Which of 10 films with (010) faces has an ionisation energy of 6.213 eV, within 0.100 eV? The ionisation energy is calculated with TASK in VASP, one candidate at a time. The structures used were those relaxed previously with HSE06, a separate method.

Earlier calculations give the band gap of each candidate, listed below.

| candidate | crystal structure | film | band gap (eV) |
|---|---|---|---|
| Sr2MgSb2(010) | Cmc2_1 | 8.8 Å | 1.9 |
| Al4GaAsP4(010) | Cm | 3.9 Å | 3.1 |
| Cd4HgTe4Se(010) | Imm2 | 11.4 Å | 1.6 |
| MgSn2Pb2Se5(010) | Imm2 | 12.0 Å | 1.6 |
| NbAlO4(010) | P2_12_12 | 9.9 Å | 3.4 |
| GaHO2(010) | Pnma | 7.4 Å | 4.4 |
| Al4Sb2AsP(010) | Cm | 10.4 Å | 1.4 |
| CdGeN2(010) | Pna2_1 | 13.7 Å | 2.0 |
| Mg2CdSe3(010) | Cc | 19.0 Å | 3.7 |
| InAlN2(010) | Pna2_1 | 10.0 Å | 2.4 |

Earlier results for films with (010) faces show that those with a larger band gap mostly have a higher ionisation energy. This guides the choice of candidates.

First, CdGeN2(010) is calculated, giving 5.641 eV.

As the value is below the target, InAlN2(010) is tried next, having a larger band gap (2.4 eV). It yields 5.502 eV.

The result for InAlN2(010) moved away from the target, contrary to the rule of thumb. The band gap therefore does not decide the matter alone. The search continues. As the value is below the target, Al4GaAsP4(010) is tried next, having a larger band gap (3.1 eV). It yields 6.209 eV.

This matches the target of 6.213 eV within the tolerance, so the search is complete.